## Screening crystals of two elements for a target density

This study searches among 14 crystals of two elements for one with a density of 14.06 g/cm³, to within 0.60 g/cm³, calculating candidates one by one with PBEsol in SIESTA.

The table below gives the known mean atomic mass of every candidate.

| candidate | structure | mean atomic mass (u) |
|---|---|---|
| YTe | WC type | 108 |
| Al7Ga | Fm-3m | 32 |
| SrS | rock salt | 60 |
| InCu2 | P6_3/mmc | 81 |
| TiSi | Cmcm | 38 |
| Al2Ru | P4/mmm | 52 |
| PdPt4 | R-3m | 177 |
| Zr3N | P6_322 | 72 |
| LiMg2 | P-3m1 | 19 |
| InRh | CsCl type | 109 |
| Y2C | R-3m | 63 |
| NiB | Pnma | 35 |
| NaSn3 | Cu3Au type | 95 |
| CuAu3 | Cu3Au type | 164 |

The search is guided by a trend seen in earlier results for crystals of two elements, where a higher mean atomic mass mostly comes with a higher density. The first candidate is Al7Ga, and its density comes out as 3.33 g/cm³. To raise the value toward the target, we move to a higher mean atomic mass with CuAu3, whose mean atomic mass is 164 u. Its result is 17.22 g/cm³. To bring the value down toward the target, we move to a lower mean atomic mass with InRh, whose mean atomic mass is 109 u. Its result is 10.98 g/cm³. The closest that any computed crystal came was 10.98 g/cm³, for InRh. The earlier results and the search rule suggest that a crystal meeting the target of 14.06 g/cm³ would have a mean atomic mass between 109 u and 164 u. As no untried candidate lies between these two values, the search ends at this point with no crystal found.